## Si5C3 (R3m): adjusting the pressure to set the volume per atom

To find the pressure at which Si5C3 (R3m) has a volume per atom of 11.05 Å³ (within 0.01 Å³), I ran PBE+D3(BJ) calculations in VASP. Calculations can only be done at 0, 1, 2 and 3 GPa.

I started at 0 GPa, which gives 11.29 Å³.

So far the value is too high. The next setting follows from the fact that pressure lowers the volume per atom, which points to 2 GPa. Its result is 11.12 Å³.

Drawing a straight line through the last two results gives roughly 2.8 GPa. The next run is at 3 GPa, the nearest available setting, and gives 11.05 Å³.

That result is within the tolerance of the target, which ends the search.